At which biaxial strain in the (001) plane does the density of TaNbRu2 (P4/mmm) reach 12.53 g/cm³, within 0.02 g/cm³? We answer this with PBE calculations in VASP. Only the settings -3.6, -2.4, -1.2 and 0 % are available, so the search is limited to these values.

At −1.2 %, the first result is 12.41 g/cm³. Our value is too low, and stretching a crystal usually lowers its density. The search therefore moves to −2.4 %, where we get 12.54 g/cm³. The value lies within the tolerance of the target, so no further runs are needed. Interpolation between the runs puts the exact value of 12.53 g/cm³ at roughly −2.31 %.